Using VASP with PBE, we calculate the electron affinity of 12 films with (11-20) faces, one at a time, until one reaches 4.35 eV within 0.06 eV. The table below lists the band gap for every candidate, taken from earlier calculations.

```
candidate	crystal structure	film	band gap (eV)
In5As4N(11-20)	R3m	8.5 Å	0.600
Cd4SeS3(11-20)	P3m1	10.6 Å	1.558
Ga2AsP(11-20)	P3m1	5.9 Å	0.948
Al2InP3(11-20)	P3m1	6.0 Å	0.637
Ga2InBiAs2(11-20)	P3m1	8.6 Å	0.533
CdSiAs2(11-20)	R3m	8.3 Å	0.350
MgZnSe2(11-20)	R3m	4.1 Å	2.725
CsK3Cl4(11-20)	R-3m	4.6 Å	4.513
InAlSb2(11-20)	R3m	6.8 Å	0.190
MgAl2N2(11-20)	R-3m	9.1 Å	0.827
MgAlInO4(11-20)	R3m	6.6 Å	1.791
MgZn2O3(11-20)	P3m1	4.9 Å	1.906
```

In earlier results for films with (11-20) faces, candidates with a larger band gap were mostly those with a smaller electron affinity. This informs which one we try next.

1. In5As4N(11-20) comes first, and its electron affinity is 4.42 eV.
2. The value is above the target. The next candidate should have a larger band gap. Al2InP3(11-20) has 0.637 eV, and it gives 4.88 eV.
3. Against expectation, Al2InP3(11-20) moved the result away from the target. The band gap is clearly only part of the picture, and we continue. To bring the value down, the search moves to a larger band gap and takes Cd4SeS3(11-20) (1.558 eV), which gives 4.36 eV.

With this result the crystal meets the target of 4.35 eV, and we stop after three runs.